The aim is to locate the biaxial strain in the (001) plane for which the strain normal to the plane of MgAlGaO4 (Imma) comes to 2.424 % within 0.200 %, using PET-OMAD-S in UPET. The calculations can only be done at -2, -1, +1 and +2 %, not at values in between.

The search begins at +2 %, which gives -2.365 %. Because a crystal that is stretched in a plane usually gets thinner across it, a result that is too low points toward -1 %. Running that setting gives 1.181 %. Following a linear estimate based on the last two runs, the target lies near -2.1 %. The nearest available choice, -2 %, gives 2.328 %. That is within the tolerance of the target, so the search stops here.